Using PBEsol in VASP 6.6.1, we calculate the ionisation energy of 10 films that contain oxygen one at a time until one comes to 4.0 eV, within 0.1 eV. For reference, the table below lists the mean nearest-neighbour distance of every candidate, taken from earlier calculations.

```
candidate       crystal structure    film  mean nearest-neighbour distance (Å)
HfO2(100)                I4_1/amd   7.9 Å                                1.980
TiZnO3(0001)                  R-3   9.2 Å                                1.888
Li4TaAlO6(010)               Amm2  15.5 Å                                1.863
InAgO2(11-20)                R-3m   4.9 Å                                2.041
NaAgO(110)                 I4/mmm  19.9 Å                                2.136
TaNO(001)                    C2/m   6.4 Å                                1.931
Zn2SiO4(110)                I-42d   9.9 Å                                1.708
TaInO4(001)                  P2/c   5.2 Å                                1.911
HfTiO4(010)                    Pc  15.8 Å                                1.901
Mg2ZnO3(001)                 C2/m  11.3 Å                                2.039
```

For films that contain oxygen, previous results suggest that the ionisation energy is mostly lower where the mean nearest-neighbour distance is larger. The choice is guided by this.

The first candidate is HfO2(100), with an ionisation energy of 6.8 eV. Too high. The next candidate, NaAgO(110), has a larger mean nearest-neighbour distance (2.136 Å) and gives 4.0 eV. This result is within the tolerance of the target value, so the search stops, having needed two runs.